For WAs2 (C2/m), where does the maximum zone-centre phonon frequency without LO shift hit 282.78 cm⁻¹, to within 1.00 cm⁻¹, as we vary the biaxial strain in the (001) plane? We find out with r2SCAN in the unnamed code. Now, runs can be done at -1, -0.5, 0, +0.5 and +1 %, but not at any other setting.

Our opening run at 0 % yields 291.66 cm⁻¹. Too high, but one run alone doesn't show the direction, so we try -1 % next and get 304.75 cm⁻¹.

From the last two runs, a straight line suggests about +0.68 %. So +0.5 % is next, being the nearest we have, and it comes out at 285.45 cm⁻¹. That moved the right way but not far enough, so we go further, to +1 %, and get 279.11 cm⁻¹. No available setting reaches the target. Between +0.5 % and +1 %, which are neighbours, the results straddle 282.78 cm⁻¹ without either landing within the tolerance. The closer result belongs to +0.5 %, at 285.45 cm⁻¹, and if we draw a straight line between the two points, the target falls at about +0.71 %.

The following table lists each of these runs, from the first one to the last.

```json
[
  {"strain (%)": 0, "max. phonon at Γ, no LO shift (cm⁻¹)": 291.66},
  {"strain (%)": -1, "max. phonon at Γ, no LO shift (cm⁻¹)": 304.75},
  {"strain (%)": 0.5, "max. phonon at Γ, no LO shift (cm⁻¹)": 285.45},
  {"strain (%)": 1, "max. phonon at Γ, no LO shift (cm⁻¹)": 279.11}
]
```